# Finding the biaxial strain in the (001) plane that gives Rb2Zn3GeAs4 (C222) a chosen strain normal to the plane

Our goal is a strain normal to the plane of -0.94 % for Rb2Zn3GeAs4 (C222), within 0.20 %, and the setting we can change is the biaxial strain in the (001) plane. We find it by running PBEsol calculations in GPAW. It helps to know from the start that runs are possible only at -2, -1, +1 and +2 % and at no setting in between.

The first run, at +2 %, gives -1.62 %. At this point the result is too low. Here a basic fact helps us: a crystal that is stretched in a plane usually gets thinner across it. Following it, we choose -1 % for the next run and obtain 0.84 %. A straight line through the last two runs reaches the target at about +1.2 %. The nearest setting available is +1 %, and it gives -0.82 %. Because this is within the tolerance, the search is finished after three runs.

The table below lists every run described above, in the order in which it was made.

```
strain (%)  normal strain (%)
2                       -1.62
-1                       0.84
1                       -0.82
```